Selection of a crystal by band gap among crystals that contain fluorine

To identify a crystal with a band gap of 9.448 eV (tolerance 0.200 eV) among 11 crystals that contain fluorine, candidates were calculated sequentially with HSE06@PBE in GPAW 26.7.0. The input structures were relaxed with PBE prior to this work.

The mean atomic mass of each candidate is already known and is listed below.

```
candidate,mean atomic mass (u)
KHF2 (I4/mcm),20
KH3F4 (R-3c),15
KIn2MoF6 (Fm-3m),48
Ca2PbF6 (P-3m1),45
CaSnF6 (R-3),34
CsPbF3 (cubic perovskite),79
NaAsF4 (R-3m),29
MgSbF5 (P2_1/c),34
K2ClF (Pma2),33
MgHgF4 (Cmmm),50
Cs2BrF (R-3m),91
```

Earlier results show that band gaps of crystals that contain fluorine mostly fall as their mean atomic masses rise. The choice of candidates follows this.

The first candidate is CaSnF6. Its band gap comes out as 7.728 eV.

Below target. Next is KH3F4, with a lower mean atomic mass (15 u). Result: 9.571 eV.

KH3F4 meets the target with 9.571 eV, after two runs.